We look for the crystal among 15 crystals of two elements whose linear thermal expansion coefficient at 300 K is 9.7 ×10⁻⁶/K, within 0.8 ×10⁻⁶/K, and calculate the linear thermal expansion coefficient at 300 K of one candidate at a time with PET-OMAD-S in UPET 0.3.1. For each candidate, earlier calculations already provide the shear modulus. The following table summarises these values.

| candidate | structure | shear modulus (GPa) |
|---|---|---|
| CoSb | NiAs type | 69.10 |
| BaSi2 | P4_332 | 33.25 |
| K3Bi | P6_3/mmc | 6.23 |
| BaZn | CsCl type | 15.45 |
| GeC | zinc blende | 141.55 |
| TaW | CsCl type | 59.06 |
| In2Pt | antifluorite | 26.67 |
| VPt2 | Immm | 116.28 |
| BaS3 | P-42_1m | 23.77 |
| Al2Ru | Fddd | 96.13 |
| LiMg7 | P-6m2 | 19.29 |
| VZn3 | Cu3Au type | 68.49 |
| LiCd | Fd-3m | 17.38 |
| NbRh3 | Cu3Au type | 145.55 |
| Ni3S2 | R32 | 59.67 |

For crystals of two elements, earlier results link a higher shear modulus to a smaller linear thermal expansion coefficient at 300 K in most cases, and the search relies on this link. The search starts with GeC, whose linear thermal expansion coefficient at 300 K comes out at 3.7 ×10⁻⁶/K. Too low, so we pick a crystal with a lower shear modulus. The choice is VPt2, at 116.28 GPa, which gives 8.2 ×10⁻⁶/K. A linear estimate calls for a shear modulus of about 107.86 GPa. The nearest candidate still untried is Al2Ru, at 96.13 GPa, and its result is 8.5 ×10⁻⁶/K. The last two results, joined by a straight line, reach the target at a shear modulus of about 15.53 GPa. Next comes BaZn, the closest left at 15.45 GPa, which gives 22.8 ×10⁻⁶/K. That is too high, so the next candidate has a higher shear modulus: VZn3, at 68.49 GPa. It gives 10.9 ×10⁻⁶/K. The linear estimate from the two latest results points to a shear modulus near 73.84 GPa. The closest remaining candidate is CoSb, at 69.10 GPa, which yields 9.3 ×10⁻⁶/K. This crystal is the one the search looks for, so the search ends.